Finding the biaxial strain in the (100) plane that gives BaSrTi2O6 (P4/mmm) a chosen mean nearest-neighbour distance

Our question: at what biaxial strain in the (100) plane does the mean nearest-neighbour distance of BaSrTi2O6 (P4/mmm) reach 2.1093 Å, within 0.0010 Å? We answer it with PBEsol calculations in Quantum ESPRESSO 7.5. Runs are possible at -0.75, 0, +0.75 and +1.5 %, and at no other setting.

Our starting point is 0 %. There the value is 2.1185 Å. We are too high at the moment. Recall that stretching a crystal usually moves its atoms apart. This points us to -0.75 %, which gives 2.1095 Å. The result lies within the tolerance. The search is over after two runs.